Which biaxial strain in the (0001) plane brings the density of WS2 (P6_3/mmc) to 7.58 g/cm³, within 0.04 g/cm³? Calculations with SevenNet-0+D3(BJ), carried out in SevenNet, settle this. The settings open to calculation are 0, +1.5, +3 and +4.5 %.

We begin at 0 %. The result is 7.90 g/cm³. The value so far is too high. It is known that stretching a crystal usually lowers its density. The next setting is therefore +3 %, on the side this points to. It gives 7.50 g/cm³. The runs at 0 % and +3 % lie on either side of the target. We therefore calculate at +1.5 %, obtaining 7.70 g/cm³. The results for +1.5 % and +3 % enclose the target of 7.58 g/cm³. These two settings are adjacent among those available. Neither is close enough to the target. The better of the pair is +3 %, at 7.50 g/cm³. A straight line through both results crosses the target at roughly +2.4 %.